This search asks which of 11 crystals with the rock-salt structure reaches a Fermi velocity of 3.0 ×10⁵ m/s, with a tolerance of 0.3 ×10⁵ m/s. The calculations use LDA in CP2K 2026.2 and treat the candidates one by one. For each candidate we also know the volume per atom from previous calculations. These values are collected in the following table.

| candidate | volume per atom (Å³) |
|---|---|
| NiSb | 17.1 |
| NiI | 18.9 |
| ZrB | 14.1 |
| ZrP | 17.6 |
| NiSi | 12.4 |
| CuTe | 19.6 |
| VN | 8.3 |
| FeO | 9.2 |
| BiTe | 32.4 |
| GaP | 16.2 |
| VH | 7.2 |

Earlier work on crystals with the rock-salt structure shows a trend that helps here, since a larger volume per atom tends to come with a higher Fermi velocity. Following this trend, we can pick the next candidate more sensibly. We begin with ZrB, whose Fermi velocity comes out as 6.6 ×10⁵ m/s. Since the result is too high, the next candidate should have a smaller volume per atom. VH, at 7.2 Å³, gives 3.2 ×10⁵ m/s. Since this result falls within the tolerance, we have found the crystal that matches 3.0 ×10⁵ m/s, after two runs.